## Setting the volume per atom of BiO2 (C2/c) through the strain along [001] under uniaxial stress

Target: a volume per atom of 14.328 Å³ for BiO2 (C2/c), within 0.030 Å³. The setting varied is strain along [001] under uniaxial stress, and each run is carried out with HISS in the unnamed code. No intermediate settings are available, as runs are limited to 0, +1, +2 and +3 %.

The first run, at 0 %, gives 13.999 Å³.

At this point the result is too low. It is known that stretching a crystal usually gives it more volume, so the search moves to +2 %, obtaining 14.312 Å³. That is within the tolerance of the target value, and no further runs are needed.